Among 13 crystals of space group Cmmm, one with a longitudinal speed of sound of 3.60 km/s (tolerance 0.10 km/s) is sought. Each candidate is calculated in turn at the PET-OMAD-S level in UPET 0.3.1.

Values of volume per atom for each candidate, from earlier calculations, are listed below.

| candidate | volume per atom (Å³) |
|---|---|
| TaSbO5 | 18.57 |
| ScZrCo4Si4 | 13.18 |
| TiMo | 15.37 |
| LaYPt4Si4 | 17.89 |
| YVAl6 | 16.65 |
| Mg2SnPbS4 | 21.53 |
| ZrTa | 19.32 |
| AlW | 15.06 |
| LuYOs4Si4 | 16.24 |
| TiNbGe2 | 16.12 |
| AgMo | 15.73 |
| Zr4C3O | 12.46 |
| HfSi2SnO8 | 10.02 |

The selection uses a trend from earlier results for crystals of space group Cmmm: where the volume per atom is larger, the longitudinal speed of sound is mostly lower.

1. Starting with HfSi2SnO8, the result is 7.93 km/s.
2. Since the value is above the target, ZrTa is chosen next for its larger volume per atom of 19.32 Å³. It yields 3.56 km/s.

The crystal therefore matches the target, and no further candidates are needed.